**Finding the biaxial strain in the (001) plane that gives CoGe (C2/m) a target volume per atom**

We want to find the biaxial strain in the (001) plane at which CoGe (C2/m) has a volume per atom of 12.693 Å³, to within 0.020 Å³, using PBEsol in VASP. The calculations can only be carried out at -2.4, -1.6, -0.8 and 0 %, so the answer has to come from among these settings.

At 0 %, the first calculation yields 12.825 Å³. Our current value is too high. Physics points the way here: stretching a crystal usually gives it more volume. Following that, we moved to -1.6 % and obtained 12.557 Å³.

From a straight line through the previous two points, the target should lie at roughly -0.79 %. Running at the nearest setting, -0.8 %, gives 12.688 Å³. This lies within the tolerance of the target, so the search ends here, after three runs.